Selecting from crystals that contain iron by net spin moment per atom

Among 14 crystals that contain iron, which reaches a net spin moment per atom of 1.2 μB to within 0.1 μB? Calculations with VASP 6.6.1 at the PBE level, one crystal at a time, decide it. These calculations use structures relaxed with PBEsol.

Below are the densities of states near the Fermi level of the candidates, as found in earlier calculations.

| candidate | structure | DOS within 0.2 eV of the Fermi level (states/eV per atom) |
|---|---|---|
| Fe4Pt | I4/mmm | 1.037 |
| FeNi | P4/mmm | 0.614 |
| Fe2O3 | R-3c | 0.776 |
| BaFeSn2O6 | P4/mmm | 0.363 |
| FeNi2 | I4/mmm | 0.808 |
| Ca2TaFeO6 | P4/mmm | 0.289 |
| Fe4Co3Ni | Cmmm | 1.002 |
| Ba2TaFeO6 | P4/mmm | 0.246 |
| FeIrTeC | Pmn2_1 | 0.582 |
| Fe2RuPb | Heusler | 1.141 |
| FeRuCS | Pmn2_1 | 0.667 |
| FeB | Pnma | 0.783 |
| FeMoSi2 | P2_1 | 0.763 |
| CsFe2As2 | I4/mmm | 0.787 |

Among crystals that contain iron, a higher density of states near the Fermi level has mostly gone with a larger net spin moment per atom in earlier results. The choice follows this.

Starting with FeMoSi2, the net spin moment per atom comes out as 0.1 μB. Below the target, hence Fe2RuPb next, whose density of states near the Fermi level of 1.141 states/eV per atom is higher. Result: 1.4 μB. A straight line through the last two results puts the target at a density of states near the Fermi level of about 1.083 states/eV per atom. Closest among those left is Fe4Pt (1.037 states/eV per atom), which gives 2.2 μB. Fe4Pt took the value further from the target despite its density of states near the Fermi level, so the rule of thumb has limits here. We continue. Since the value is too high, we pick Fe2O3 with its lower density of states near the Fermi level (0.776 states/eV per atom) and obtain 0.4 μB. By a straight line through the last two results, the target lies at a density of states near the Fermi level of about 0.892 states/eV per atom. The closest remaining crystal, FeNi2 (0.808 states/eV per atom), gives 1.2 μB. That matches 1.2 μB within tolerance, and this crystal is the one looked for, found after five runs.